Task: find the biaxial strain in the (001) plane at which the density of states near the Fermi level of FeCuO2 (C2/m) reached 0.666 states/eV per atom, within 0.004 states/eV per atom. Calculations were run with PBEsol in VASP. The runs were limited to -1.2, 0, +1.2 and +2.4 %. No other settings were possible.

Started at -1.2 %. Result: 0.719 states/eV per atom. The result of the first run, made at an end of the range of settings, was too high. That left only the settings on one side. 0 % was tried next and gave 0.667 states/eV per atom. The result lay within the tolerance, so the search stopped there.